The biaxial strain in the (010) plane at which the band gap of Cd4SiGeO8 (P2/m) reaches 2.43 eV, within 0.02 eV, is sought. It is determined by calculations with HSE06 in VASP. Runs are limited to the following settings: 0, +0.8, +1.6 and +2.4 %.

The search is begun at +1.6 %, where 2.18 eV is found. As the result is too low and a single run does not indicate the direction, a second calculation is performed at +0.8 %, yielding 2.31 eV. From a straight line through the two latest points, the target is expected at about +0.06 %. A run at 0 %, the nearest possible setting, gives 2.43 eV. The result agrees with the target, 2.43 eV, to within the tolerance. The search is therefore stopped.